## The pressure at which Ni6Ge2P (P-62m) reaches the wanted density

For Ni6Ge2P (P-62m), we want a density of 9.068 g/cm³ (within 0.010 g/cm³) and ask which pressure gives it. Calculations with LDA in SIESTA 5.4.2 were used to find out. Our choice was restricted to the settings we could actually run, which were 0, 2, 4 and 6 GPa.

The run at 4 GPa comes out at 8.997 g/cm³.

Our current value is too low. From physics we expect that pressure raises the density. Following that, we chose 6 GPa, and it gave 9.068 g/cm³.

We stopped here, since this result is within the tolerance. In total the search took two runs.